Which of 13 sheets that contain selenium has an electron affinity of 4.1 eV, within 0.1 eV? The electron affinity is calculated for one candidate at a time with PBE+D3(BJ) in GPAW. For each candidate, the band gap has already been calculated. The values are as follows.

```json
[
  {"candidate": "Bi4Te4SeS", "form": "single layer", "band gap (eV)": 0.941},
  {"candidate": "HfSeS", "form": "parallel, S over Hf", "band gap (eV)": 0.566},
  {"candidate": "Bi2Se3", "form": "parallel, Se over a deeper Se", "band gap (eV)": 0.488},
  {"candidate": "PtSe2", "form": "single layer", "band gap (eV)": 1.319},
  {"candidate": "P2Se3", "form": "2 layers", "band gap (eV)": 1.589},
  {"candidate": "AgBiP2Se6", "form": "2 layers", "band gap (eV)": 1.357},
  {"candidate": "Y2Te2Se", "form": "single layer", "band gap (eV)": 0.808},
  {"candidate": "Ga2In4TeSe5", "form": "2 layers", "band gap (eV)": 0.937},
  {"candidate": "Bi4TeSe5", "form": "2 layers", "band gap (eV)": 0.503},
  {"candidate": "Ga3TeSe2", "form": "single layer", "band gap (eV)": 1.796},
  {"candidate": "InCuP2Se6", "form": "single layer", "band gap (eV)": 0.614},
  {"candidate": "Sc2CdSe4", "form": "single layer", "band gap (eV)": 1.303},
  {"candidate": "ZrHfSe4", "form": "4 layers", "band gap (eV)": 0.240}
]
```

Within sheets that contain selenium, earlier work shows that a smaller electron affinity is mostly found together with a larger band gap, and candidates are chosen accordingly.

The first candidate is PtSe2, with an electron affinity of 4.3 eV. The value lies above the target, so P2Se3, whose band gap of 1.589 eV is larger, is calculated next, giving 3.7 eV. From the last two results, a linear estimate suggests a band gap of about 1.409 eV. The remaining candidate nearest to this is AgBiP2Se6 (1.357 eV), giving 4.1 eV. With the target of 4.1 eV met within the tolerance, the search ends here, after three runs, with this crystal.